### Which share of Ge replaced by Al yields the wanted transverse speed of sound in RuGe (CsCl type)

The goal is the share of Ge replaced by Al at which RuGe (CsCl type) has a transverse speed of sound of 3.688 km/s, to within 0.050 km/s. Each run uses PBE in the unnamed plane-wave code. The choice of setting is limited to 0, 25, 50, 75 and 100 %.

Start at 25 %. This gives 2.826 km/s. The result lies below the target. Which way to move is not yet clear, so a second run follows at 0 %. It gives 2.609 km/s. The last step went the wrong way. So we try 50 %, on the other side, and get 3.294 km/s.

Assuming a straight line through the last two runs, the target falls at about 79 %. The nearest setting, 75 %, gives 3.536 km/s. By a linear estimate, the target lies at about 91 %. The closest available setting is 100 %, and it gives 3.679 km/s. Close enough to the target of 3.688 km/s. The search ends after five runs.